### Finding a crystal with a chosen band gap among crystals that contain lanthanum

There are 12 crystals that contain lanthanum to choose from. The target is a band gap of 3.1 eV, with a tolerance of 0.1 eV. The candidates are calculated one after another with PBEsol in Quantum ESPRESSO.

Earlier calculations give the formation energy for every candidate. We collect them in the following table.

| candidate | formation energy (eV/atom) |
|---|---|
| La3In4BiO12 (Pm) | -2.276 |
| LaYBr6 (P-6) | -2.124 |
| La5Sb3 (P6_3/mcm) | -1.026 |
| LiLaRu2O6 (Imm2) | -1.790 |
| LaAgF4 (R-3m) | -2.987 |
| NaLaTe2 (R-3m) | -1.356 |
| LaTaGe2O6 (C2/m) | -2.257 |
| BaLaMg4 (F-43m) | -0.071 |
| LaScAlInO6 (I-4) | -2.872 |
| LaZnPt2 (P6_3/mmc) | -0.905 |
| LaGaO3 (Pnma) | -2.785 |
| BaLaPbPO6 (F-43m) | -2.438 |

Earlier results for crystals that contain lanthanum show a trend. Those with a higher formation energy mostly have a smaller band gap. We use this to guide the choice.

For the first run, I chose BaLaMg4. Its calculated band gap is 0.0 eV. This is too low. The next choice is LaYBr6, which has a lower formation energy of -2.124 eV/atom. Its result is 3.1 eV. This crystal meets the target. No further candidates need to be checked.